## Setting the bulk modulus of InN (wurtzite) through the biaxial strain in the (0001) plane

Search over biaxial strain in the (0001) plane for InN (wurtzite), target bulk modulus 103.4 GPa within 2.0 GPa, using PBEsol in Quantum ESPRESSO 7.5. The settings are limited to 0, +1.5, +3 and +4.5 %.

Run 1, at 0 %, gives 136.2 GPa. With the first run at an end of the range and its value too high, only one direction is left. Running +1.5 % gives 124.5 GPa. A straight line through the last two runs reaches the target near +4.2 %. The nearest available setting is +4.5 %, which gives 102.0 GPa. This lies within tolerance. No further runs are needed.